The volume per atom of Ta5NbN3 (Cm) as a function of biaxial strain in the (001) plane

At which biaxial strain in the (001) plane does Ta5NbN3 (Cm) reach a volume per atom of 13.80 Å³, within 0.02 Å³? We answer this with PBE calculations in VASP. Runs can only be done at -1, 0, +1 and +2 %.

The first run, at 0 %, gives 13.50 Å³. It is known that stretching a crystal usually gives it more volume. As the current value is too low, the search moves to +1 % and obtains 13.65 Å³.

Drawing a straight line through the last two points puts the target near +2.0 %. We run the closest available setting, +2 %, and get 13.81 Å³. This lies within the tolerance of the target, so the search ends after three runs.